### Finding the biaxial strain in the (100) plane that gives ZnH2SO5 (P-1) a chosen density

Our question: at what biaxial strain in the (100) plane does the density of ZnH2SO5 (P-1) reach 3.582 g/cm³, within 0.006 g/cm³? We answer it with PBEsol+D3(BJ) calculations in SIESTA. The available settings are -3.6, -2.4, -1.2 and 0 %. No values in between can be computed here.

We begin with a run at −2.4 %. It returns 3.675 g/cm³.

We are too high at the moment. Recall that stretching a crystal usually lowers its density. This points us to 0 %, which gives 3.586 g/cm³.

This is close enough to the target of 3.582 g/cm³. We stop here.